# Matching a required density of states near the Fermi level within a set of crystals that contain niobium

From 11 crystals that contain niobium, a crystal is to be identified whose density of states near the Fermi level is 0.45 states/eV per atom, within 0.02 states/eV per atom. The density of states near the Fermi level is obtained one candidate at a time from PBE calculations in VASP 6.6.1.

Earlier calculations give the following values of mean nearest-neighbour distance for the candidates.

```
candidate,mean nearest-neighbour distance (Å)
NbMnO4 (I-4m2),2.00
Ti2NbPbO6 (R32),2.01
TiNbAl2Ni4 (P4/mmm),2.57
TiNbSi4 (Amm2),2.52
TiNbB2 (P4/mmm),2.28
Nb3Te5Se (Cm),2.72
Nb6AlIn (Pm-3),2.64
TiNbAl3Cu3 (P-4m2),2.71
NbW2C3 (Immm),2.19
Nb3Ge2SnC2 (P3m1),2.28
NbW2MoC4 (Pmm2),2.20
```

The choice is guided by earlier results for crystals that contain niobium: where the mean nearest-neighbour distance is larger, the density of states near the Fermi level is mostly higher as well. The first crystal calculated is NbMnO4, with a result of 0.25 states/eV per atom. Since the value is too low, a candidate with a larger mean nearest-neighbour distance is chosen, namely NbW2C3 (2.19 Å). The calculation gives 0.45 states/eV per atom. This crystal therefore satisfies the condition, and the search ends after two runs.